Which of these 13 crystals of space group F-43m has a refractive index of 1.864, within 0.040? We calculate the refractive index one candidate at a time, using PBEsol in Quantum ESPRESSO.

Minimum direct gap for each candidate, known from earlier calculations:

| candidate | minimum direct gap (eV) |
|---|---|
| TiSiO4 | 4.360 |
| CsKNaYCl6 | 5.033 |
| BaSrHfTiO6 | 2.512 |
| TiSi4GeN8 | 3.126 |
| Mg4TiSiO8 | 4.678 |
| Si4GePbN8 | 1.948 |
| MgZrAlIr | 1.432 |
| Mg4SiPbO8 | 1.794 |
| ZrSi4GeN8 | 3.147 |
| NaBH4 | 6.663 |
| CsKSiF6 | 7.159 |
| CsNaYTlCl6 | 4.265 |
| HfSi4GeN8 | 3.170 |

Earlier results on crystals of space group F-43m are used here. In that group, the refractive index is mostly lower where the minimum direct gap is larger.

We start with BaSrHfTiO6. Result: 2.309. The result is above target. We move to a larger minimum direct gap and pick HfSi4GeN8 (3.170 eV). Result: 2.533. The run on HfSi4GeN8 did not follow the minimum direct gap trend. The result moved away from the target. The search goes on. Since the value is too high, we picked Mg4TiSiO8, which has a larger minimum direct gap of 4.678 eV. The result is 1.869. The target was 1.864. This crystal meets it, so the search stops.